Target: band gap of AlFeBi2O6 (R-3) at 3.07 eV ± 0.02 eV. Variable: biaxial strain in the (0001) plane. Method HSE06, program VASP. Before the runs, all structures had been relaxed with PBE. Runs are available only at -2, -1, 0, +1 and +2 %.

Run 1, at 0 %: 2.89 eV. Value too low. Probe at −1 % to find the direction: 3.00 eV.

From a linear fit to the last two runs, target near −1.6 %. Closest setting −2 % gives 3.08 eV. That meets the tolerance. No further runs needed.